## A search among crystals of four elements for a prescribed volume per atom

The question addressed is which of 11 crystals of four elements reaches a volume per atom of 24.9 Å³, within 0.8 Å³. The volume per atom is obtained candidate by candidate from PBE calculations in Quantum ESPRESSO 7.5. The candidates are listed below together with their mean atomic mass, which is known beforehand.

| candidate | structure | mean atomic mass (u) |
|---|---|---|
| Cs2Zn3TeN2 | P6/mmm | 77 |
| HfTi3NbN5 | R3m | 49 |
| ZrHf2TiO8 | C222 | 52 |
| La2AlPtPb2 | Imm2 | 152 |
| CsLiNb2Se6 | R32 | 80 |
| Ga4Sb2AsP | P-4m2 | 79 |
| Sc4Al2InN7 | R3m | 32 |
| Mg2HfSn2O8 | C2/m | 46 |
| Ba7CaSn8O24 | Pm-3m | 58 |
| Pb5Te3SeS | I4mm | 153 |
| NbAlPb2O6 | P4/mmm | 63 |

In earlier results for crystals of four elements, the crystals with a higher mean atomic mass mostly also have a larger volume per atom. The search makes use of this.

La2AlPtPb2 is calculated first. Its volume per atom is 28.0 Å³. Since the result is too high, the search moves to a lower mean atomic mass. The candidate CsLiNb2Se6, whose mean atomic mass is 80 u, gives 25.4 Å³. This crystal therefore meets the target of 24.9 Å³, and the search concludes after two runs.